Which of 15 films that contain oxygen has an ionisation energy of 6.03 eV, within 0.10 eV? Calculations with PBEsol in the unnamed code are run for one candidate at a time. The starting point is the mean nearest-neighbour distance of each candidate, taken from earlier calculations. The table lists them.

```
candidate        crystal structure    film  mean nearest-neighbour distance (Å)
MgSb2O6(100)              P4_2/mnm   9.4 Å                               1.9662
TiO2(110)                     Pbcn   7.0 Å                               1.8218
CoAs2O6(11-20)               P-31m   4.8 Å                               1.7874
LaTaO4(110)                 Cmc2_1  11.4 Å                               1.9855
InAgO2(11-20)                 R-3m   6.6 Å                               2.0574
Y2ZnNiO6(11-20)                R-3   5.4 Å                               1.9341
ThAgPO(100)                 P4/nmm   4.0 Å                               2.3696
Zn2CuAs2O8(001)                P-1   6.3 Å                               1.7522
ZnCdO2(11-20)                 P3m1   8.4 Å                               1.9756
MgZnO2(010)                 Pmc2_1  11.2 Å                               1.9295
SbPO4(010)                  P2_1/m   7.3 Å                               1.6465
CdO(10-10)                wurtzite   6.3 Å                               2.0998
Ba2ZrO4(100)                I4/mmm   8.3 Å                               2.2095
SrBiIO2(100)                  Cmcm   5.9 Å                               2.4338
La3YO6(11-20)                 P3m1   5.8 Å                               2.2181
```

Among films that contain oxygen, a larger mean nearest-neighbour distance mostly goes with a smaller value of the ionisation energy, according to earlier results. The search uses this relation.

The search starts with SbPO4(010), which gives 6.92 eV. The value exceeds the target, so the search moves to a larger mean nearest-neighbour distance. The next candidate, CoAs2O6(11-20), has 1.7874 Å. It yields 6.21 eV. A linear estimate from the last two results places the target near a mean nearest-neighbour distance of 1.8231 Å. The closest remaining candidate is TiO2(110), at 1.8218 Å. Its result is 7.54 eV. The rule of thumb fails for TiO2(110), whose result lies further from the target. Other factors besides the mean nearest-neighbour distance must play a role. The search proceeds. Since the result is too high, a candidate with a larger mean nearest-neighbour distance is chosen. CdO(10-10) has a mean nearest-neighbour distance of 2.0998 Å and gives 5.95 eV. This crystal is therefore the one sought, and the search ends.